The aim of this search is to find the strain along [110] under uniaxial stress at which the volume per atom of NbAs (I4_1md) reaches 17.044 Å³, within 0.010 Å³. Each run is an HSE06 calculation in the unnamed plane-wave code. Runs are available only at the following settings: -2.25, -1.5, -0.75 and 0 %.

A first run is made at 0 %. It gives 17.245 Å³. So far the value is too high. It is known that stretching a crystal usually gives it more volume, and this points to −1.5 % as the next setting. The run there returns 17.108 Å³. From the last two runs, a linear estimate puts the target at about −2.20 %. The run is made at −2.25 %, the nearest available setting, and gives 17.039 Å³. With 17.039 Å³ at −2.25 %, the target is met, and the search ends after three runs.